### A target bulk modulus in crystals that contain germanium

Out of 13 crystals that contain germanium, we want the one with a bulk modulus of 129.95 GPa, give or take 5.00 GPa. Each candidate gets its own PET-OMat-S run in UPET.

We already know the volume per atom of each candidate from earlier calculations. Here they are.

```
candidate      structure  volume per atom (Å³)
NiPdSiGe              Pm                14.323
HfTaSi3Ge             Cm                16.133
Pd6Pt2SiGe7           Cm                16.517
Ni3Pt3Si2Ge        I-4m2                14.669
ZrCo6NiGe5         P-6m2                13.043
Ni8Si7Ge              Pm                12.305
Si6Ge5Sn5             Cm                26.007
SiGeSnN4          P2_1/m                13.325
PdPtSiGe          Pmn2_1                15.991
Ni3PdPt2SiGe2         Pm                13.732
Si5Ge2Sn5           P3m1                26.938
Ge3C                P3m1                17.568
Si2Ge               P3m1                21.400
```

Here is a useful trend. Among crystals that contain germanium, when the volume per atom is larger, the bulk modulus is mostly lower. Earlier results show this. We follow it.

For Si2Ge, the bulk modulus is 75.39 GPa. That's our starting point.

Below target. Next is PdPtSiGe, whose volume per atom is smaller, at 15.991 Å³. We get 141.92 GPa.

Draw a straight line through the last two results. Target at a volume per atom of about 16.964 Å³. So we take Pd6Pt2SiGe7, whose volume per atom is 16.517 Å³. That gives 129.46 GPa.

So this is the crystal we were looking for.